The aim is to find the biaxial strain in the (001) plane at which the density of SnPb4Se5 (I4/mmm) comes to 8.09 g/cm³, within 0.02 g/cm³. Calculations with LDA in SIESTA are used for this. The available settings are limited to -0.8, 0, +0.8 and +1.6 %, and no runs can be made at other values.

The initial run at 0 % gives a value of 8.02 g/cm³. As stretching a crystal usually lowers its density, and the present result is too low, the setting -0.8 % lies on the appropriate side. Its run gives 8.14 g/cm³. No setting meets the tolerance. The target of 8.09 g/cm³ lies between the results for -0.8 % and 0 %, which are neighbouring settings, but neither result is close enough. The closer of the two is -0.8 %, with 8.14 g/cm³. A straight line between the two results reaches the target at about -0.47 %.